Runs with r2SCAN in the unnamed plane-wave code are used to find the biaxial strain in the (0001) plane at which the volume per atom of RbScO2 (P6_3/mmc) equals 13.5 Å³ within 0.1 Å³. Calculations are available only at the following settings: -4.5, -3, -1.5 and 0 %.

The first run, at 0 %, gives 14.6 Å³. So far the result is too high. It is known that stretching a crystal usually gives it more volume. The search therefore continues with -1.5 % and obtains 14.3 Å³.

The last two runs, joined by a straight line, point to about -5.5 %. The run at -4.5 %, the nearest setting, gives 13.5 Å³. With this value inside the tolerance, no further runs are needed.